**Finding a target density within crystals of three elements**

Using MACE-MPA-0 in MACE 0.3.16, we calculate the density of 12 crystals of three elements one by one until a value of 4.332 g/cm³, within 0.300 g/cm³, is found.

The table below lists the known mean atomic mass of every candidate.

```
candidate          mean atomic mass (u)
VMnP2 (Pmn2_1)                       42
Nb2VN3 (Immm)                        46
YAlAs2 (P3m1)                        66
Ti7CoCu8 (Pmm2)                      56
Mn2CuPt (F-43m)                      92
Sc3GaO6 (R3)                         30
InCoO3 (P6_3/mmc)                    44
Mg6InCd (P4/mmm)                     47
Mg4MnO5 (I4/mmm)                     23
SrZn2P2 (P-3m1)                      56
Na3SeS2 (P4/mmm)                     35
Co3NiRu3 (R3m)                       77
```

Earlier results for crystals of three elements show that those with a higher mean atomic mass mostly have a higher density. This tendency guides the choice among the candidates.

1. A first calculation for Ti7CoCu8 yields 6.659 g/cm³.
2. Since the result is too high, the next candidate should have a lower mean atomic mass. We choose VMnP2, with 42 u, and obtain 5.501 g/cm³.
3. From the last two results, a linear estimate suggests a mean atomic mass of about 28 u. We therefore calculate Sc3GaO6, whose mean atomic mass of 30 u is the closest left, and obtain 4.346 g/cm³.

This value agrees with the target of 4.332 g/cm³ within the tolerance, so this crystal is the one looked for.